We search 9 crystals of space group P2/c for a mean nearest-neighbour distance of 1.91 Å within 0.02 Å. The mean nearest-neighbour distance of each candidate is calculated separately with MACE-MPA-0 in MACE.

For all candidates, the mean atomic mass is known in advance, as listed below.

```
candidate  mean atomic mass (u)
ZnWO4                      52.2
VWO4                       49.8
Fe3NiPt                    84.3
ZnOsO4                     53.3
TiMoGe4                    72.4
SnPbP2                     97.0
DyTaO4                     67.9
NbGaO4                     37.8
ScTaO4                     48.3
```

For crystals of space group P2/c, earlier results link the mean atomic mass to the mean nearest-neighbour distance. Those with a higher mean atomic mass mostly have a larger mean nearest-neighbour distance. The search makes use of this trend.

The first calculation, for SnPbP2, gives 2.44 Å.

Too high a result calls for a lower mean atomic mass. The candidate DyTaO4, at 67.9 u, gives 1.99 Å.

The value lies above the target. The next choice is ZnOsO4, with a lower mean atomic mass of 53.3 u. It gives 1.91 Å.

This crystal is the one that was sought. Its value matches the target of 1.91 Å within the tolerance.